Which biaxial strain in the (001) plane gives Co5NiPd (Cm) an in-plane stress of 4.389 GPa, to within 0.500 GPa? Runs with PBE in VASP 6.6.1 settle the question. For this task, you pick your runs from -2, -1, +1 and +2 % and from nothing else.

The search begins at +1 %, which gives 2.583 GPa. The current value is too low. From physics we know that more stretching needs more tensile stress, so +2 % is the sensible next choice. It yields 4.710 GPa. That meets the target within the tolerance. The search ends here, after two runs. An interpolation between the runs puts exactly 4.389 GPa at about +1.85 %.